The electron affinity of films with (10-10) faces: locating a crystal with a wanted value

The question is which of 9 films with (10-10) faces has an electron affinity of 3.94 eV, within 0.05 eV. It is answered by calculating the electron affinity of the candidates one by one, with PBE+D3 in SIESTA. Before these calculations, the crystal structures had been relaxed with PBEsol.

The table below gives the band gap for each candidate, as obtained in earlier calculations.

```
candidate	crystal structure	film	band gap (eV)
GaP(10-10)	wurtzite	13.3 Å	1.345
SiC(10-10)	wurtzite	10.7 Å, H-capped	2.753
AlGa4N5(10-10)	–	14 Å, Al at the surface	1.813
Ga4BN5(10-10)	–	14 Å, B at the surface	1.972
GaN(10-10)	–	14 Å, Ga at the surface	1.758
CdTe(10-10)	P3_121	17.0 Å	0.796
AlInO3(10-10)	P6_3/mmc	8.5 Å	1.409
AlN(10-10)	wurtzite	16.2 Å	2.861
Ga4InN5(10-10)	–	14 Å, In at the surface	0.635
```

Among films with (10-10) faces, a larger band gap has mostly been found together with a smaller electron affinity in earlier results. The search is guided by this rule.

1. The first candidate is GaN(10-10), for which an electron affinity of 3.85 eV is obtained.
2. The result lies below the target. For this reason GaP(10-10) is taken next, as its band gap is smaller (1.345 eV). A value of 3.70 eV is obtained.
3. The rule of thumb does not hold for GaP(10-10): its result has moved away from the target. Other factors besides band gap must play a part, and the search is continued. A smaller band gap should bring the value up, so CdTe(10-10) is chosen, with 0.796 eV. Its result is 3.86 eV.
4. A smaller band gap should bring the value up, so Ga4InN5(10-10) is chosen, with 0.635 eV. Its result is 3.94 eV.

The crystal that was sought has thus been found.